**Finding the biaxial strain in the (110) plane at which Si5Ge (I-4m2) reaches a target maximum zone-centre phonon frequency without LO shift**

The question is at which biaxial strain in the (110) plane the maximum zone-centre phonon frequency without LO shift of Si5Ge (I-4m2) reaches 501.4 cm⁻¹, within 0.6 cm⁻¹. We answer it with PET-MAD-S 1.6 calculations in UPET 0.3.1. Only -1.5, -1, -0.5 and 0 % are possible settings for a run here.

The first run, at 0 %, gives 497.9 cm⁻¹. The first run used a setting at the end of the range. Its result was too low. Only settings on one side remain. The next run uses -1 %. It gives 505.2 cm⁻¹. Drawing a line through the last two points puts the target near -0.48 %. We take -0.5 %, the closest option, and get 501.4 cm⁻¹. This is close enough to 501.4 cm⁻¹, within the tolerance. The search ends after three runs.